10 films with (001) faces. Looking for an ionisation energy of 4.83 eV (within 0.10 eV). One calculation per candidate, PBE in VASP.

Each candidate already has a calculated band gap. The values are below.

```
candidate,crystal structure,film,band gap (eV)
ScAlO3(001),C2/m,11.5 Å,3.363
SiGe(001),Pnma,"3.4 Å, H-capped",1.433
SiO2(001),P4_32_12,8.8 Å,3.590
CsClO4(001),F-43m,16.2 Å,5.203
CaSe(001),rock salt,14.7 Å,2.189
Li2HIO(001),Pnma,9.9 Å,3.730
MgO(001),rock salt,17.0 Å,3.633
YScAlN3(001),–,"13 Å, Y at the surface",0.183
KNaTe(001),Pnma,18.8 Å,1.810
Ge(001),P4_32_12,"3.6 Å, H-capped",2.677
```

For films with (001) faces, a larger band gap mostly goes with a higher ionisation energy. That is from earlier results. We use it to pick the next candidate. Run 1 is Ge(001). Its ionisation energy comes out at 5.76 eV. The value is too high. With a smaller band gap of 2.189 eV, CaSe(001) is next and gives 4.80 eV. CaSe(001) meets the target with 4.80 eV. Done after two runs.